### The bulk modulus of crystals of space group Pmm2 that contain sulfur and a search for a target value

There are 10 crystals of space group Pmm2 that contain sulfur to choose from, and the one wanted has a bulk modulus of 76 GPa, to within 1 GPa. Its bulk modulus is found by calculations with PET-MAD-S 1.6 in UPET 0.3.1, done for one candidate after another.

Earlier calculations give the volume per atom for every candidate, as shown in the following table.

```
candidate,volume per atom (Å³)
Hg4SeS3,27.008
ZnCdSeS,23.916
SrZr2PbS6,25.806
GaCuSeS,20.169
TlCuSeS,23.883
AlCuSeS,19.864
InCuSeS,22.836
Zn3CdTe3S,27.467
ZnCdHg2SeS3,24.904
ZnGeCS,15.548
```

For crystals of space group Pmm2 that contain sulfur, previous calculations suggest that a larger volume per atom usually goes together with a smaller value of the bulk modulus. The search made use of this trend.

1. For the first candidate, ZnCdHg2SeS3, the calculated bulk modulus is 57 GPa.
2. The value is too low. The next choice is therefore GaCuSeS, which has a smaller volume per atom of 20.169 Å³, and its result is 72 GPa.
3. A linear estimate points to a volume per atom of about 18.906 Å³. Among the remaining crystals, AlCuSeS is closest (19.864 Å³). For it, 76 GPa is found.

This result is close enough to the target of 76 GPa, so the search ends with this crystal after three runs.